**Choosing the thickness of a film with (001) faces that gives CaS (rock salt) a wanted minimum direct gap**

We want the thickness of a film with (001) faces at which CaS (rock salt) has a minimum direct gap of 3.51 eV, give or take 0.02 eV. To find it we run HSE06 calculations with Quantum ESPRESSO. Before any of this, the structures had been relaxed with a different method, PBEsol. Keep in mind, though, that runs are possible at 5.6, 8.5, 11.3 and 14.1 Å and nowhere in between.

We start at 5.6 Å, which gives 3.79 eV.
The first run lay at the limit of the available settings, and its value is too high. Of the settings left, 11.3 Å is taken next. The result is 3.51 eV.
That is close enough, and with two runs made the search is finished.